At which biaxial strain in its plane does WPCl (single layer) have a mean nearest-neighbour distance of 2.4888 Å, within 0.0020 Å? To find out, we run PBE calculations in Quantum ESPRESSO at several settings. Here the available settings are 0, +1, +2 and +4 %, and results exist for no others.

At 0 %, the first run gives a value of 2.4757 Å. As the value we have is too low, we use the fact that stretching a crystal usually moves its atoms apart to decide where to go next. This points to +2 %, for which the calculation gives 2.4833 Å.

Drawing a straight line through the last two results, we expect the target near +3.4 %. We therefore run at +4 %, the closest available setting, and obtain 2.4919 Å. The target of 2.4888 Å lies between the results for +2 % and +4 %, which are neighbouring settings, yet neither result is within the tolerance. The closer of the two is +4 %, with 2.4919 Å, and a straight line between the two results reaches the target at about +3.3 %.